**Maximum zone-centre phonon frequency without LO shift as a selection criterion for crystals of three elements**

The task is to find, among 13 crystals of three elements, one with a maximum zone-centre phonon frequency without LO shift of 1549 cm⁻¹ to within 20 cm⁻¹. Candidates are calculated one by one with PBE in VASP.

The table below lists the mean nearest-neighbour distance for each candidate, taken from earlier calculations.

| candidate | structure | mean nearest-neighbour distance (Å) |
|---|---|---|
| Mg2In2O5 | P6_3/mmc | 2.0414 |
| Al2RhMo | P4/mmm | 2.6601 |
| FeSn2H6 | Fm-3m | 1.8298 |
| Fe3RuSi4 | R3 | 2.3028 |
| Zn2TeSe | R3m | 2.5340 |
| WSiC2 | P6_3mc | 1.9400 |
| TiHgN2 | P3m1 | 1.9736 |
| MgZrN2 | R-3m | 2.2468 |
| NaBiS2 | P4/mmm | 2.7785 |
| In4SeS5 | C2 | 2.5991 |
| Pb3Se2S | P-3m1 | 3.0608 |
| TaRuC2 | P4/mmm | 2.1988 |
| ZrCoSi2 | P4/mmm | 2.7183 |

The choice is guided by earlier results for crystals of three elements, in which a larger mean nearest-neighbour distance is mostly accompanied by a lower maximum zone-centre phonon frequency without LO shift. NaBiS2 is taken first. Its maximum zone-centre phonon frequency without LO shift is 251 cm⁻¹. With the result below the target, FeSn2H6 follows, having a mean nearest-neighbour distance of 1.8298 Å, which is smaller. Its result is 1540 cm⁻¹. That result is within the tolerance, and this crystal is therefore the one sought.